# Searching crystals of three elements for a given minimum direct gap

A minimum direct gap of 3.02 eV, to within 0.08 eV, is wanted from among 11 crystals of three elements. The minimum direct gap is worked out in VASP with rSCAN, one crystal at a time. Before these calculations, each structure was relaxed using PBE. Below are the candidates and their already known mean atomic mass.

\begin{tabular}{lrr}
\hline
candidate & structure & mean atomic mass (u) \\
\hline
Ta2Cu2O7 & C2/m & 54.6 \\
MgPbSe2 & P3m1 & 97.4 \\
WMoO6 & Pmma & 47.0 \\
GaAlN2 & R3m & 31.2 \\
CaMn2As2 & P-3m1 & 60.0 \\
ScAlO3 & R32 & 24.0 \\
GaAlAs2 & P3m1 & 61.6 \\
RuTeSe & Pmn2\_1 & 102.5 \\
AlInO3 & R3c & 38.0 \\
ScBiO3 & P3m1 & 60.4 \\
MgZn5Te6 & Cm & 93.1 \\
\hline
\end{tabular}

In earlier results for crystals of three elements, the minimum direct gap was mostly smaller where the mean atomic mass was higher. This rule, limited to crystals of three elements, informs the selection.

The first candidate is MgPbSe2, with a minimum direct gap of 1.87 eV. Below the target, so the search moves to a lower mean atomic mass. GaAlAs2, with 61.6 u, gives 1.08 eV. Against the rule of thumb, GaAlAs2 ends up further from the target. Clearly mean atomic mass is not the only factor. The search goes on. Since the value is too low, ScAlO3 is chosen for its lower mean atomic mass of 24.0 u. Its result is 5.03 eV. A straight line through the last two results puts the target at a mean atomic mass of about 43.1 u. Of those left, WMoO6 comes nearest (47.0 u) and gives 0.39 eV. On a linear estimate the target needs a mean atomic mass of about 34.0 u. Among the remaining candidates, GaAlN2 is closest at 31.2 u. Its result is 3.02 eV. Having found the crystal that meets the target, the search stops after five runs.